### Search for a given electron affinity among films with (110) faces

The aim is to identify, among 14 films with (110) faces, a crystal whose electron affinity is 3.48 eV within 0.10 eV. Calculations with PBE in VASP are performed on one candidate at a time. The atomic positions and cell shapes were taken from earlier relaxations carried out with PBEsol. Previous calculations have established the band gap of each candidate, and these values are summarized in the table.

| candidate | crystal structure | film | band gap (eV) |
|---|---|---|---|
| ZnSe2(110) | Pa-3 | 8.8 Å | 0.92 |
| CuBS2(110) | I-42d | 5.3 Å | 1.12 |
| SiGe(110) | zinc blende | 11.7 Å, H-capped | 0.97 |
| SiC(110) | zinc blende | 7.7 Å, H-capped | 2.06 |
| CaHF(110) | half-Heusler | 9.5 Å | 3.82 |
| MgSiN2(110) | I-42d | 8.1 Å | 2.52 |
| ZnTe(110) | zinc blende | 12.9 Å | 1.73 |
| BP(110) | zinc blende | 11.2 Å | 0.23 |
| GaP(110) | – | 10 Å, P at the surface | 0.94 |
| Sn(110) | diamond | 4.6 Å, H-capped | 1.38 |
| CdS(110) | zinc blende | 6.2 Å | 1.82 |
| CaCl2(110) | fluorite | 4.7 Å | 4.76 |
| InSb(110) | zinc blende | 11.5 Å | 0.60 |
| TiInF4(110) | P-43m | 7.2 Å | 0.17 |

In films with (110) faces, a larger band gap has usually been associated with a smaller electron affinity. This observation, limited to films with (110) faces, guides the order in which candidates are examined.

For GaP(110), the first candidate, the electron affinity is found to be 4.36 eV. This result is too high, so a crystal with a larger band gap is taken next: SiC(110), whose band gap is 2.06 eV. It gives 3.06 eV. Joining the last two results by a straight line indicates a band gap of roughly 1.70 eV for the target. The nearest remaining candidate is ZnTe(110) (1.73 eV), which gives 3.37 eV. This result is too low, so a crystal with a smaller band gap is taken next: Sn(110), whose band gap is 1.38 eV. It gives 3.49 eV. With this value the search is complete, as this crystal meets the requirement.